Among 11 crystals of three elements, the aim is to find a crystal with a band gap of 0.431 eV, within 0.100 eV. Each candidate is calculated in turn, using evGW0@PBEsol in VASP. The geometries entering the workflow had already been relaxed using HSE06, not the method of the property calculations.

Each candidate's mean atomic mass is already known and serves as a guide. The values are listed below.

\begin{tabular}{lrr}
\hline
candidate & structure & mean atomic mass (u) \\
\hline
ScAgO2 & P6\_3/mmc & 46.2 \\
GaCuS2 & I-42d & 49.3 \\
B2SbAs & P3m1 & 54.6 \\
NbAlO4 & C2/m & 30.6 \\
AlCuSe2 & I-42d & 62.1 \\
GaAlAs2 & P3m1 & 61.6 \\
Ge2Bi2Te5 & Cm & 133.5 \\
CdSiP2 & I-42d & 50.6 \\
AlCuTe2 & Pmn2\_1 & 86.4 \\
W3MoO12 & I4mm & 52.5 \\
Sc5GaN6 & C2/m & 31.5 \\
\hline
\end{tabular}

The choice is guided by earlier results for crystals of three elements, where the band gap is mostly smaller when the mean atomic mass is higher. The first calculation, for GaAlAs2, yields 1.723 eV. Since the result lies above the target, a crystal with a higher mean atomic mass is taken next: AlCuTe2, at 86.4 u, which gives 0.717 eV. This is too high, so the next candidate should have a higher mean atomic mass. The choice is Ge2Bi2Te5, whose mean atomic mass is 133.5 u, and it gives 0.428 eV. Since the result lies within the tolerance around the target of 0.431 eV, this crystal is the one sought, and the search is complete.